**Finding a crystal with a wanted volume per atom among crystals of space group R-3m that contain oxygen**

Which of 12 crystals of space group R-3m that contain oxygen has a volume per atom of 14.01 Å³, within 0.20 Å³? We compute the volume per atom one candidate at a time with HSE06 in the unnamed plane-wave code. Each candidate with its known mean atomic mass:

| candidate | mean atomic mass (u) |
|---|---|
| GaCuO2 | 41 |
| CoNiO2 | 37 |
| CoPdO2 | 49 |
| LiScO2 | 21 |
| InAgO2 | 64 |
| VSnO2 | 50 |
| NiCuO2 | 39 |
| VPbO2 | 73 |
| V4C3O | 32 |
| CuAuO2 | 73 |
| ScAgO2 | 46 |
| CoPtO2 | 72 |

Earlier results show that, for crystals of space group R-3m that contain oxygen, the volume per atom is mostly larger when the mean atomic mass is higher. This guides which candidate comes next. For V4C3O, the first candidate, the result is 8.81 Å³. Since the value is too low, we pick CuAuO2 with its higher mean atomic mass (73 u) and obtain 14.10 Å³. That is within tolerance. This crystal is the one looked for, and the search ends.